# Density among crystals that contain carbon

To find which of 14 crystals that contain carbon came to a density of 6.47 g/cm³, within 0.40 g/cm³, candidates were calculated singly in the unnamed code with PBE.

The mean atomic mass was already known for each candidate and is listed below.

| candidate | mean atomic mass (u) |
|---|---|
| WC (P4/mmm) | 97.9 |
| W3C2 (P6/mmm) | 115.1 |
| PtC (rock salt) | 103.5 |
| KC (Cmmm) | 25.6 |
| PtC3 (P4/mmm) | 57.8 |
| Be2CN (P-6m2) | 11.0 |
| Si5GeC6 (C222) | 23.8 |
| SiC (P6_222) | 20.0 |
| ZrC (WC type) | 51.6 |
| B3C2Br (P4mm) | 22.7 |
| Al2Si2C (P4/mmm) | 24.4 |
| SiC2 (P6_3/mmc) | 17.4 |
| KCdCO3F (P-6m2) | 32.9 |
| TiNi3C (Pm-3m) | 47.2 |

Among crystals that contain carbon, a higher mean atomic mass had mostly gone with a higher density in earlier results. The choice was guided by this.

The search began with B3C2Br, which gave 2.66 g/cm³.

Too low. The search moved to a higher mean atomic mass and chose ZrC, at 51.6 u, which gave 6.30 g/cm³.

The crystal therefore met the requirement, and the search stopped here.